# A search over the biaxial strain in the (001) plane for a target volume per atom of Ba2TaIrO6 (P4/mmm)

I ask at which biaxial strain in the (001) plane the volume per atom of Ba2TaIrO6 (P4/mmm) reaches 14.84 Å³, within 0.04 Å³, and answer this with CHGNet 0.3.0 calculations in the chgnet package. Calculations were feasible at 0, +1.5, +3 and +4.5 % and at no other setting.

At 0 %, the first calculation yields 14.06 Å³.

At this point my result was too low. It is known that stretching a crystal usually gives it more volume, so the next setting I chose was +1.5 %, and it yielded 14.32 Å³.

A linear estimate from the last two points gives about +4.5 %. I therefore run at +4.5 %, the nearest available setting, and get 14.87 Å³.

This is close enough to 14.84 Å³ to meet the tolerance, and I stopped there.